The density of CoSi2 (fluorite) depends on the pressure. We look for the setting that gives 5.120 g/cm³, within 0.020 g/cm³. Each run uses PBE in Quantum ESPRESSO 7.5. The runs exist for 0, 3, 6 and 12 GPa, and for no other settings.

Run one uses 0 GPa and yields 4.966 g/cm³. Our current result is too low. Because pressure raises the density, we choose 3 GPa next. That run gives 5.049 g/cm³. A straight line through the last two runs reaches the target at about 5.6 GPa. The nearest available setting is 6 GPa. It gives 5.123 g/cm³. This meets the target of 5.120 g/cm³. The search ends.